Search among crystals of space group P-6m2 for a specified density of states near the Fermi level

This section searches 12 crystals of space group P-6m2 for one with a density of states near the Fermi level of 0.534 states/eV per atom within 0.030 states/eV per atom. Each candidate's density of states near the Fermi level is calculated in turn with PW91, using GPAW 26.7.0. Note on method: the structures were relaxed with PBEsol ahead of, and independently of, the calculations reported here. The candidates, with their previously known mean atomic masses, are these:

\begin{tabular}{lr}
\hline
candidate & mean atomic mass (u) \\
\hline
CrFeB4 & 25.18 \\
ZrWC2 & 74.77 \\
Ca3TaAs2C & 66.15 \\
HfMoN2 & 75.61 \\
HfTiN2 & 63.59 \\
TaNbCo6 & 78.43 \\
Co3Au3Sn2 & 125.64 \\
MgBC & 15.71 \\
Ca3TiAs2C & 47.14 \\
ZrTiN2 & 41.78 \\
MnFe3 & 55.62 \\
Ba6NaLiN2 & 88.19 \\
\hline
\end{tabular}

Among crystals of space group P-6m2, a higher mean atomic mass has mostly gone with a higher density of states near the Fermi level in earlier results. This trend is used to choose which candidate to try.

A first calculation, for MnFe3, returns 1.227 states/eV per atom. With the value above the target, a candidate with a lower mean atomic mass is needed, and MgBC (15.71 u) gives 0.163 states/eV per atom. Linear estimate from the last two results: mean atomic mass about 29.63 u. Closest remaining candidate: CrFeB4, at 25.18 u. Result: 0.477 states/eV per atom. With the value below the target, a candidate with a higher mean atomic mass is needed, and ZrTiN2 (41.78 u) gives 0.276 states/eV per atom. The result for ZrTiN2 moved away from the target, against the rule of thumb, so the mean atomic mass is evidently not the only factor. The search continues. Since the result is below the target, Ca3TiAs2C is chosen next for its higher mean atomic mass of 47.14 u. Its result is 0.557 states/eV per atom. This is the crystal that was sought, and the search ends here.